### Searching crystals that contain oxygen for a target transverse speed of sound

Calculations with PBEsol in VASP 6.6.1 are run on one candidate at a time to find which of 10 crystals that contain oxygen has a transverse speed of sound of 2.40 km/s, within 0.09 km/s.

For every candidate, the mean atomic mass is known in advance and is listed in the following table.

<table>
<tr><th>candidate</th><th>mean atomic mass (u)</th></tr>
<tr><td>Al6TeO12 (R-3)</td><td>25</td></tr>
<tr><td>CsRbSb2O6 (Fm-3m)</td><td>56</td></tr>
<tr><td>HfO2 (Pa-3)</td><td>70</td></tr>
<tr><td>Sc2GaCu3O6 (C2/m)</td><td>37</td></tr>
<tr><td>SrPt2O6 (P-31m)</td><td>64</td></tr>
<tr><td>ScAl2Ag3O6 (C2/m)</td><td>43</td></tr>
<tr><td>BaO (zinc blende)</td><td>77</td></tr>
<tr><td>ZnO (rock salt)</td><td>41</td></tr>
<tr><td>Mg6TeSO12 (R-3)</td><td>25</td></tr>
<tr><td>ScAlGa2O6 (R3)</td><td>31</td></tr>
</table>

Since earlier results for crystals that contain oxygen show that those with a higher mean atomic mass mostly have a lower transverse speed of sound, the mean atomic mass served as a guide in choosing the next candidate. Calculating ScAlGa2O6 first yields a transverse speed of sound of 4.30 km/s. That result is too high, so the next candidate is a crystal with a higher mean atomic mass: SrPt2O6, whose mean atomic mass is 64 u. It gives 2.17 km/s. A straight line through the last two results puts the target at a mean atomic mass of about 60 u. Of the candidates left, CsRbSb2O6 comes closest, with 56 u, and gives 3.85 km/s. The search ended after three runs without a match. Taken together, the results so far and the rule that guided the search point to a crystal with a mean atomic mass between 56 u and 64 u, but none of the untried candidates falls in that range. The closest result was that of SrPt2O6, at 2.17 km/s.